## Selecting among crystals that contain gallium by their minimum direct gaps

The aim is to find, among 11 crystals that contain gallium, one with a minimum direct gap of 2.5 eV to within 0.1 eV. I compute the minimum direct gap for one candidate at a time using HSE06 in VASP 6.6.1. All structures were relaxed with r2SCAN prior to the calculations reported here. The following table lists the mean atomic mass of all candidates, which is known beforehand.

| candidate | mean atomic mass (u) |
|---|---|
| GaSe (Pnnm) | 74.3 |
| Ga3AsP2 (P-4m2) | 57.7 |
| Sc5GaN6 (C2/m) | 31.5 |
| ScGa5N6 (P-4m2) | 39.8 |
| GaInCdSe4 (P222) | 87.5 |
| AlGa2SbP2 (P3m1) | 58.4 |
| Ga2In3As5 (C2) | 85.9 |
| Ga6SbP5 (P3m1) | 57.9 |
| AlGa6Sb7 (Imm2) | 92.7 |
| AlGa4In3N8 (Pm) | 47.6 |
| Ga5As4P (R3m) | 67.9 |

For crystals that contain gallium, earlier results indicate that the minimum direct gap is mostly smaller where the mean atomic mass is higher. This guides my choice.

The first candidate is AlGa6Sb7, for which I obtain 1.0 eV. The value lies below the target, so I select AlGa2SbP2, with a lower mean atomic mass of 58.4 u. I find 0.7 eV. With AlGa2SbP2, the value moved away from the target. Evidently the mean atomic mass is not the only factor at play. With the result below the target, I move to Sc5GaN6, whose mean atomic mass of 31.5 u is lower. The calculation gives 2.5 eV. The value agrees with 2.5 eV within the tolerance, so this crystal is the answer to the search.